Which of 10 crystals of space group P-6 has a maximum zone-centre phonon frequency without LO shift of 236 cm⁻¹, within 10 cm⁻¹? The maximum zone-centre phonon frequency without LO shift is calculated with SevenNet-l3i5 in SevenNet 0.13.0 for one candidate at a time.

The table below lists the bulk modulus of every candidate, taken from earlier calculations.

```
candidate    bulk modulus (GPa)
Na3Ga2Tl3N6               56.68
ZrCrN2                   230.32
ZrMoN2                   260.58
ZrWN2                    265.58
Na3Ga2In3N6               64.26
NbMoN2                   320.31
Ba2CuSe3                  26.50
Mn3Ni3BiP2               104.87
ZnPd6BBi                 139.47
Ta3Al3N8                 129.62
```

The choice relies on earlier results for crystals of space group P-6: where the bulk modulus is higher, the maximum zone-centre phonon frequency without LO shift is mostly higher.

First candidate: ZrWN2. Its maximum zone-centre phonon frequency without LO shift is 663 cm⁻¹. Above target. Na3Ga2Tl3N6, whose bulk modulus is lower at 56.68 GPa, gives 614 cm⁻¹. A candidate with a lower bulk modulus should bring the value down. The next one is Ba2CuSe3, whose bulk modulus is 26.50 GPa, and it gives 231 cm⁻¹. This crystal satisfies the search for 236 cm⁻¹. Total: three runs.